Which of 11 crystals that contain germanium has a density of 7.9 g/cm³, within 0.1 g/cm³? To answer this, the density was calculated one candidate at a time using MACE-MPA-0 in MACE 0.3.16.

Each candidate is listed below together with its mean atomic mass, which was known in advance.

```
candidate            mean atomic mass (u)
SiGeO4 (P2_1/c)                        27
Mg2Zn2Ge3SnO12 (R3)                    35
HgGeN2 (P3m1)                          75
SiGe2C (R3m)                           46
VMoGe3As (Cm)                          73
Ba4Si3GeO12 (P1)                       45
Cr3Ge (P6_3/mmc)                       57
CoPd3SiGe3 (Pm)                        78
Zr3GeSn2 (Cm)                          97
HfSiGe2O8 (P2/m)                       40
Mn2Co2SiGe (P-6m2)                     55
```

Previous results for crystals that contain germanium reveal a tendency for a higher mean atomic mass to accompany a higher density, and the candidates were chosen with this in mind. I started with SiGeO4, and its density comes out as 5.1 g/cm³. The value is below the target, so the search moves to a candidate with a higher mean atomic mass. This is VMoGe3As, whose mean atomic mass is 73 u, and it gives 7.9 g/cm³. This is close enough to the target of 7.9 g/cm³, so this crystal is the one that was sought, found after two runs.